Screening of crystals that contain strontium for a wanted elastic constant C13

Which of 10 crystals that contain strontium has an elastic constant C13 of 73 GPa, within 3 GPa, is determined with rigid-ion Morse in LAMMPS, the elastic constant C13 being calculated for one candidate at a time.

The table below lists the volume per atom of the candidates as known from earlier calculations.

| candidate | volume per atom (Å³) |
|---|---|
| BaSr2Ti3O9 (P-3m1) | 12.328 |
| Ba2SrSn3O9 (P-3m1) | 13.851 |
| SrCaO2 (R-3m) | 15.201 |
| SrAl2SnO6 (P4/mmm) | 10.362 |
| BaSrZrSnO6 (P4/mmm) | 14.188 |
| Sr2ZrTiO6 (P4/mmm) | 13.213 |
| BaSrTi2O6 (P4/mmm) | 12.449 |
| SrCaO2 (P-6m2) | 15.342 |
| SrCaGe2O6 (P4/mmm) | 10.869 |
| Sr2ZrSnO6 (P4/mmm) | 13.955 |

Earlier results for crystals that contain strontium show that a larger volume per atom mostly goes with a lower elastic constant C13. This is used to guide the choice.

1. Sr2ZrTiO6 is calculated first and yields 95 GPa.
2. The value lies above the target. The next candidate, BaSrZrSnO6, has a larger volume per atom (14.188 Å³) and yields 85 GPa.
3. Since the target has been exceeded, SrCaO2 (R-3m) is chosen for its larger volume per atom of 15.201 Å³, and it gives 71 GPa.

The crystal sought is thus found after three runs.